Calculations with PBE in VASP are used to answer one question: at which strain along [100] under uniaxial stress does Zr3HfS8 (P1) reach a band gap of 0.66 eV, within 0.01 eV? The choice is restricted. Runs are possible at -2.4, -1.6, -0.8 and 0 %, and not at values in between.

Our first run is at 0 %. It yields 0.77 eV. The first setting tried was the outermost one available. The value it produced was too high. Only one direction is left open. The next run uses -0.8 % and returns 0.71 eV. A linear estimate from the last two runs puts the target at about -1.47 %. The closest setting we can use is -1.6 %, and it gives 0.66 eV. We are now within the tolerance, and the search is complete.